So here's the problem: of 13 crystals that contain germanium, which one has a band gap of 2.0 eV, to within 0.2 eV? We'll compute the band gap one candidate at a time, with r2SCAN+rVV10 in VASP. The structures weren't relaxed again. They had been relaxed with PBE before.

We start with the mean atomic mass, which is known for all of them.

\begin{tabular}{lrr}
\hline
candidate & structure & mean atomic mass (u) \\
\hline
SiGeO4 & Cmmm & 27.5 \\
GeC & rock salt & 42.3 \\
MgGeO3 & R-3 & 29.0 \\
SiGe2SnS8 & C2 & 45.7 \\
V6SiGe & Pm-3 & 50.8 \\
Ge3SnO8 & C2/m & 38.7 \\
Hf2Si3Ge5 & R3m & 80.4 \\
Ni2Pd2Si3Ge & Pm & 60.9 \\
Mg2Ge3O8 & P6\_3mc & 30.3 \\
SiGeN2O & Cc & 28.9 \\
Si6Ge4SnPbC4 & Pm & 52.1 \\
GeSn6Pb9 & R3m & 165.6 \\
ZrTi2GeO8 & P-1 & 32.3 \\
\hline
\end{tabular}

Earlier results for crystals that contain germanium show that those with a higher mean atomic mass mostly have a smaller band gap. That gives us a way to choose the next candidate.

1. First we calculate Ni2Pd2Si3Ge. The result is 0.0 eV.
2. We're under the target, so the next candidate should have a lower mean atomic mass. SiGeO4 has 27.5 u, and it comes out at 3.6 eV.
3. The linear estimate says a mean atomic mass of about 42.3 u. The best match left is GeC, with 42.3 u, and it comes out at 0.0 eV.
4. Fitting a straight line through the last two results gives a mean atomic mass near 34.1 u. We pick ZrTi2GeO8, at 32.3 u, the nearest one left, and get 1.8 eV.

So this crystal is the match, and the search ends after four runs.